**Zn2Cd3Se2S3 (Cm): adjusting the share of Se replaced by Te to obtain a set lattice parameter c**

I wanted to know at which share of Se replaced by Te the lattice parameter c of Zn2Cd3Se2S3 (Cm) would come to 9.2131 Å, within 0.0200 Å. This was worked out with Stillinger-Weber calculations in LAMMPS. Calculations could be done only for the settings 0, 25, 50, 75 and 100 %, and no values between or beyond these were available.

The first run, at 25 %, gave 9.1379 Å.

The value was below the target. Since one run could not show the direction, a second run was made at 50 %, which gave 9.2129 Å. This met the target of 9.2131 Å within the tolerance, so the search was complete.